Using PET-MAD-S 1.6 in UPET 0.3.1, I calculate the maximum zone-centre phonon frequency without LO shift of 11 crystals that contain niobium one at a time until one reaches 225.4 cm⁻¹ within 20.0 cm⁻¹. The table gives the volume per atom of each candidate, taken from earlier calculations.

```
candidate           volume per atom (Å³)
HfTaNbN3 (I4mm)                    11.12
Ti3NbSi2Ge2 (Pmmm)                 15.44
LiNbO3 (P2_1/c)                    11.96
Sc2TaNbN4 (P-6m2)                  10.76
NbW2 (I4/mmm)                      16.64
NbW2CN2 (Pm)                       11.24
Zr2NbVSi4 (Pmmm)                   16.29
Ta5NbV2C8 (P2/m)                   10.64
Nb4SiC3 (P6_3/mmc)                 12.62
Ti3Nb3Ga2 (Pmm2)                   16.63
Ta5NbC3 (Cm)                       13.87
```

In earlier results for crystals that contain niobium, the maximum zone-centre phonon frequency without LO shift mostly went down when the volume per atom went up. This guides the search. My first run is for Ta5NbV2C8, and the result is 704.4 cm⁻¹. Above the target. A crystal with a larger volume per atom comes next, Ti3Nb3Ga2 with 16.63 Å³, giving 294.9 cm⁻¹. The result is above the target. Next is NbW2, with a larger volume per atom of 16.64 Å³, which gives 229.3 cm⁻¹. With this crystal the search is complete after three runs.